The goal is an effective electron mass of 0.385 mₑ, within 0.030 mₑ, found among 10 crystals of space group Cm. The effective electron mass of each candidate is calculated in turn with LDA in SIESTA 5.4.2. For reference, the table below gives the band gap of the candidates, taken from earlier calculations.

```
candidate	band gap (eV)
AlGaO3	3.4
Al3InSe4	1.0
AlB4N5	1.8
GaAlN2	3.2
CdZnS2	1.6
AlGaS3	1.2
MgPb3Se2S2	0.5
Cd4TeS3	0.4
AlGaSe3	0.6
Sc2InBiO6	2.1
```

In earlier results for crystals of space group Cm, the effective electron mass was mostly larger where the band gap was larger. This helps decide which candidate to try.

First up is AlGaSe3, with an effective electron mass of 0.180 mₑ. That is below the target. A crystal with a larger band gap should help, so AlGaS3 (1.2 eV) is next, giving 0.522 mₑ. By a linear estimate, the target needs a band gap of about 1.0 eV. Among the remaining crystals, Al3InSe4 is closest at 1.0 eV. Its result is 0.378 mₑ. This is the one. No further candidates are needed.